Which of 9 crystals of space group Cm that contain carbon has a shear modulus of 36.5 GPa within 5.0 GPa? To answer this, candidates were calculated one after another using PET-MAD-S 1.6 as implemented in UPET.

The volume per atom of each candidate, as known from earlier calculations, is listed in the table below.

| candidate | volume per atom (Å³) |
|---|---|
| Si9GeC4 | 14.0 |
| Zr3Ti3C2N4 | 11.1 |
| HfTi5CN5 | 10.1 |
| Ta2W3CN4 | 10.5 |
| HfSnC2 | 15.9 |
| GeSn4C | 25.6 |
| Nb3W3C5 | 11.4 |
| TaNbCN | 11.2 |
| Si3Ge3C | 18.0 |

Among crystals of space group Cm that contain carbon, a larger volume per atom has in earlier results mostly gone with a lower shear modulus. The selection of candidates was guided accordingly.

The first candidate is HfTi5CN5, for which the shear modulus comes out at 157.5 GPa.

The value lies above the target. The next candidate, Si3Ge3C, has a larger volume per atom of 18.0 Å³ and yields 62.5 GPa.

Since the result is too high, a candidate with a larger volume per atom was selected, namely GeSn4C (25.6 Å³), which gives 27.9 GPa.

After three runs, the search was stopped without a match. On the basis of the results obtained and the rule used to guide the search, the crystal sought should have a volume per atom between 18.0 Å³ and 25.6 Å³, but none of the untried candidates falls within this range. The closest value found was that of GeSn4C, at 27.9 GPa.